Calculations with PET-MAD-S 1.6 in UPET are used to determine the thickness of a film with (110) faces at which the mean nearest-neighbour distance of Al (fcc) equals 2.7870 Å, within 0.0010 Å. Calculations can be carried out at the following settings only: 5.6, 7.1, 8.5 and 9.9 Å.

The search is begun at 8.5 Å, where 2.7701 Å is found. As the result lies too low and one run gives no direction, a second calculation is carried out at 7.1 Å. It yields 2.7677 Å. The last step went the wrong way, so the setting is moved to the other side, to 9.9 Å. This gives 2.7870 Å. The result agrees with the target within the tolerance, so the search is stopped after three runs.